## Screening of crystals of three elements for a target minimum direct gap

Calculations with evGW0@r2SCAN in VASP were performed for one candidate at a time, to identify which of 11 crystals of three elements has a minimum direct gap of 2.1 eV within 0.1 eV. Atomic positions and cell parameters were taken from earlier relaxations with r2SCAN+D3(BJ). The mean atomic mass of each candidate, known beforehand, is listed below.

```
candidate        mean atomic mass (u)
Al2TeSe (P-3m1)                  65.1
Ga2TeSe (P-3m1)                  86.5
ZrHf4S10 (C2/m)                  75.1
Hf3SeS5 (R3)                     86.1
AlIn7S8 (Cm)                     68.0
In2TeSe (P3m1)                  109.1
Al2TeSe (P3m1)                   65.1
Sn4TeS7 (P3m1)                   68.9
Sn3SeS5 (R3)                     66.2
Zr3SeS5 (R3)                     57.0
H10C15O2 (P-1)                    8.2
```

Within crystals of three elements, earlier results link a higher mean atomic mass to a smaller minimum direct gap in most cases. The candidates were chosen on this basis.

Starting with Sn3SeS5, the minimum direct gap comes out as 2.6 eV.

The result is too high. The next candidate, Ga2TeSe, has a higher mean atomic mass (86.5 u) and gives 1.7 eV.

From a straight line through the previous two results, the target corresponds to a mean atomic mass of about 77.5 u. ZrHf4S10, at 75.1 u, is nearest among those left. Its result is 2.1 eV.

With this result within the tolerance, the search is complete. It required three runs.